Our aim is an in-plane stress of 2.917 GPa for Zn2GaIn3O8 (R-3m), within 0.700 GPa. The setting to vary is the biaxial strain in the (0001) plane, and each run is a PBEsol calculation in VASP. Runs can be done at -2.4, -1.2, +1.2 and +2.4 %, but not at any setting in between or beyond.

At -2.4 %, the first result is -7.273 GPa. The value we have is too low, and we know that more stretching needs more tensile stress. That points us to +1.2 %. This run gives 3.212 GPa. That falls close enough to 2.917 GPa, and the search is done.